Which of the crystals that contain lead meets the elastic constant C13 requirement

The task is to find which of 12 crystals that contain lead has an elastic constant C13 of 52.49 GPa, within 3.00 GPa. We calculate the elastic constant C13 one candidate at a time with LDA in SIESTA.

The following table gives the volume per atom of the candidates, taken from earlier calculations.

| candidate | structure | volume per atom (Å³) |
|---|---|---|
| Ge3Pb | P-4m2 | 26.776 |
| SiPbSbAs | R3m | 31.966 |
| BaPb2P2 | P-3m1 | 28.902 |
| Si6SnPb | R3m | 23.363 |
| LiSnPb | P6_3/mmc | 25.064 |
| SiPbC2 | R3m | 13.921 |
| MgPbSeS | P3m1 | 29.907 |
| ScTaPb2O6 | P4/mmm | 12.971 |
| Si7Pb | I-42m | 21.772 |
| PbSnS2 | R-3m | 24.470 |
| Pb3Te2Se | P-3m1 | 31.321 |
| SnPbC2 | P-4m2 | 17.060 |

For crystals that contain lead, earlier results link a larger volume per atom to a lower elastic constant C13 in most cases, and the search follows this trend.

The first candidate is SiPbC2, with an elastic constant C13 of 59.86 GPa. To bring the value down, we pick a crystal with a larger volume per atom, SnPbC2 at 17.060 Å³. It gives 78.30 GPa. SnPbC2 breaks the rule of thumb and moves the value away from the target. Other factors besides volume per atom clearly matter, so the search proceeds. To bring the value down, we pick a crystal with a larger volume per atom, PbSnS2 at 24.470 Å³. It gives 51.04 GPa. The result lies within the tolerance, so this is the crystal we look for, found after three runs.